Which of the crystals of space group R3m that contain phosphorus has the wanted Fermi velocity

Using PBEsol in VASP 6.6.1, we calculate the Fermi velocity of 8 crystals of space group R3m that contain phosphorus one by one until a value of 4.095 ×10⁵ m/s, within 0.200 ×10⁵ m/s, is found.

As a starting point, earlier calculations supply the mean nearest-neighbour distance of each candidate, summarised below.

| candidate | mean nearest-neighbour distance (Å) |
|---|---|
| NiAgPI | 2.4072 |
| InBAsP | 2.1415 |
| BaHfPCl | 2.7303 |
| AlSbPN | 2.0926 |
| CdPbSbP | 2.6388 |
| SrZrPI | 2.7977 |
| AlGaPN | 2.0607 |
| LaLuPCl | 2.7383 |

We know from earlier results that, within crystals of space group R3m that contain phosphorus, a larger mean nearest-neighbour distance usually comes with a lower Fermi velocity, and we let this guide the choice.

We begin with AlSbPN, whose Fermi velocity comes out at 12.549 ×10⁵ m/s. Too high. Following the rule of thumb, we move to a larger mean nearest-neighbour distance and calculate LaLuPCl (2.7383 Å), which gives 4.950 ×10⁵ m/s. To bring the value down, the next candidate is SrZrPI, with a larger mean nearest-neighbour distance, namely 2.7977 Å. Its result is 1.967 ×10⁵ m/s. At this point the search has come up empty. Read through the rule that steered the search, the results so far suggest that the crystal we want should have a mean nearest-neighbour distance between 2.7383 Å and 2.7977 Å. None of the candidates we have not yet tried has a value in that window. Of all the crystals computed, LaLuPCl came closest, at 4.950 ×10⁵ m/s.